Question: which of 15 crystals of space group P-6m2 has a shear modulus of 40.42 GPa, within 5.00 GPa? The shear modulus is calculated with PBEsol in GPAW, one candidate at a time. Known mean nearest-neighbour distances of the candidates, from earlier calculations:

```
candidate   mean nearest-neighbour distance (Å)
Al2NiCu                                  2.4813
RbSr2AsI2                                3.3202
BaCaO2                                   2.5230
KHfPBr2                                  2.7102
Ga3InC3                                  2.0452
Mg2PCl                                   2.5821
KSr2AsI2                                 3.2779
Au3Pd                                    2.8336
Na2Be2SbAs                               2.5889
In3Br2Cl                                 3.1790
Na3Li3Sb2                                2.9202
VReB4                                    1.9163
RbSn2AsBr2                               3.1097
ZrMo3N4                                  2.1404
CsSr2AsI2                                3.3476
```

Guide: among crystals of space group P-6m2, earlier results link a larger mean nearest-neighbour distance with a lower shear modulus in most cases.

Starting with KHfPBr2, the calculation gives 7.54 GPa. The value falls short of the target, so the choice moves to a smaller mean nearest-neighbour distance. Al2NiCu (2.4813 Å) gives 68.59 GPa. A straight line through the last two results puts the target at a mean nearest-neighbour distance of about 2.5869 Å. Of those left, Na2Be2SbAs (2.5889 Å) is nearest and gives 29.07 GPa. Drawing a straight line through the last two results gives a mean nearest-neighbour distance of about 2.5580 Å. The closest remaining crystal is Mg2PCl, at 2.5821 Å, with 18.32 GPa. Mg2PCl moved the result away from the target, against the rule of thumb. So mean nearest-neighbour distance is not all that counts. The search continues. To raise the result, the next crystal has a smaller mean nearest-neighbour distance: BaCaO2, 2.5230 Å, giving 36.66 GPa. The search is over: this is the crystal sought. Total: five runs.